Search for the pressure that brings the volume per atom of Li4GeCO6 (C2) to 8.80 Å³, within 0.08 Å³, using PBEsol calculations in the unnamed code. Possible settings for the runs: 0, 4, 8, 12 and 16 GPa only.

Starting at 0 GPa gives 9.77 Å³.

As the value is too high and pressure lowers the volume per atom, the search moves to 4 GPa. This gives 9.20 Å³.

From a linear estimate the target lies at about 6.8 GPa. The run at 8 GPa, as near as is available, gives 8.81 Å³.

Target reached: 8 GPa gives 8.81 Å³. Search finished after three runs.